Volume per atom of BaZr2PbO6 (P4/mmm) and the strain along [110] under uniaxial stress required for a given value

This entry determines, by calculations with LDA in VASP, the strain along [110] under uniaxial stress that brings the volume per atom of BaZr2PbO6 (P4/mmm) to 14.079 Å³ within 0.010 Å³. Calculations are available at the following settings only: -4.5, -3, -1.5 and 0 %.

At 0 %, the starting point, the result is 14.168 Å³. Given that stretching a crystal usually gives it more volume, a value that is too high points towards −1.5 %. The run at that setting gives 14.080 Å³. This falls within the tolerance of the target, so the search ends.